Calculations at the PBE level in VASP 6.6.1 are used here to find, one by one, which of 9 crystals of space group R3 has a formation energy of -2.52 eV/atom, within 0.10 eV/atom.

From earlier calculations, mean nearest-neighbour distance is already known for each candidate:

| candidate | mean nearest-neighbour distance (Å) |
|---|---|
| Os4Si3Ge | 2.40 |
| Ta3CoW2Mo3 | 2.73 |
| Li2WSnO6 | 1.96 |
| Sc2CrFeO6 | 1.99 |
| LaFeBi2O6 | 2.17 |
| Ru4Ge3C | 2.19 |
| TiFe2BiO6 | 2.00 |
| Lu4Al3GaO12 | 2.01 |
| Ta2PbO6 | 2.04 |

The choice of candidates draws on earlier results for crystals of space group R3, in which those with a larger mean nearest-neighbour distance mostly show a higher formation energy.

Starting with Lu4Al3GaO12, the calculation gives -3.07 eV/atom.

Too low. Next is LaFeBi2O6, whose mean nearest-neighbour distance of 2.17 Å is larger, with a result of -1.69 eV/atom.

Joining the last two results by a straight line gives a mean nearest-neighbour distance of about 2.07 Å. Ta2PbO6, with 2.04 Å, is nearest among those left and yields -2.55 eV/atom.

Being within the tolerance, this crystal concludes the search.